The aim is to find the biaxial strain in the (0001) plane at which the volume per atom of KNaI2 (R-3m) comes to 38.2 Å³, within 0.1 Å³. Calculations with PBEsol in VASP 6.6.1 are used for this. Calculations are possible at -3, -1.5, 0, +1.5 and +3 % and at no other settings.

The search begins at -3 %, with a result of 36.5 Å³. As stretching a crystal usually gives it more volume, and the present result is too low, the setting 0 % lies on the appropriate side. Its run gives 37.7 Å³. By a linear estimate from the last two runs, the target lies near +1.2 %. The closest available setting, +1.5 %, gives 38.2 Å³. This value meets the tolerance, and no further runs are needed.